# Selection among films that contain niobium by surface energy

Objective: identify which of 8 films that contain niobium has a surface energy of 2.7 J/m², within 0.1 J/m². The surface energy is calculated with LDA in VASP, one candidate at a time.

Candidate mean nearest-neighbour distances from earlier calculations are tabulated below.

```
candidate,crystal structure,film,mean nearest-neighbour distance (Å)
NbAlRu2(110),Heusler,4.3 Å,2.5047
Nb2AsP(010),Imm2,8.4 Å,2.4954
NbAlN2(11-20),R-3m,4.3 Å,2.0277
NbAlO4(010),Cmmm,9.7 Å,1.8886
Nb2O5(010),Pmmn,19.3 Å,1.8666
NbW(010),Cmmm,6.7 Å,2.7198
Li2TaNbN4(010),C2/m,6.1 Å,1.9485
ScNbCo2Sb2(11-20),R3m,8.3 Å,2.4336
```

Among films that contain niobium, mean nearest-neighbour distance and surface energy mostly rise together in earlier results: a larger mean nearest-neighbour distance goes with a higher surface energy. The search uses this.

Candidate 1: ScNbCo2Sb2(11-20). Result: 2.0 J/m².

The result is below the target, so the next candidate has a larger mean nearest-neighbour distance: NbW(010), at 2.7198 Å. It gives 3.1 J/m².

Since the value exceeds the target, NbAlRu2(110) is chosen next for its smaller mean nearest-neighbour distance of 2.5047 Å. Result: 2.8 J/m².

This crystal satisfies the requirement, so no further candidates are checked. Total: three runs.